Among 13 crystals of space group R-3m, a volume per atom of 26.4 Å³ (tolerance 0.9 Å³) is sought. Each candidate is calculated in turn with LDA using SIESTA. The mean atomic mass of each candidate is already known and is listed below.

| candidate | mean atomic mass (u) |
|---|---|
| ZnPbTe2 | 132 |
| As8Te9 | 103 |
| K4ZnP2 | 41 |
| CaPbSe2 | 101 |
| PbBi | 208 |
| ZnCdSe2 | 84 |
| Co2Ni3Si10 | 38 |
| Y3InN4 | 55 |
| Ti2Nb2MoC5 | 44 |
| SrCaF4 | 34 |
| Sc3AlN4 | 27 |
| Al4NiRhRu2 | 59 |
| CoO | 37 |

Among crystals of space group R-3m, a higher mean atomic mass mostly goes with a larger volume per atom, according to earlier results. The search uses this. For Ti2Nb2MoC5, the first candidate, the volume per atom comes out as 10.3 Å³. To bring the value up, ZnPbTe2 is taken next, with a higher mean atomic mass of 132 u. It gives 27.4 Å³. Too high. The next choice is As8Te9, whose mean atomic mass is lower at 103 u. It yields 26.3 Å³. The target value 26.4 Å³ is met by this crystal, and the search stops.